The question here is at which pressure the lattice parameter c of TiCu (P4/nmm) reaches 6.086 Å, to within 0.004 Å. We answer it with EAM calculations in LAMMPS 22 Jul 2025. We can run calculations at 0, 1.5, 3 and 6 GPa and at no other settings.

The first run, at 0 GPa, gives 6.165 Å.

As pressure usually shortens the lattice parameters, and the result so far is too high, 3 GPa is tried next. It yields 6.125 Å.

Drawing a straight line through the last two results puts the target at roughly 5.9 GPa. We therefore run at 6 GPa, the closest setting available, and get 6.088 Å.

That is close enough to the target of 6.086 Å, and the search stops after three runs.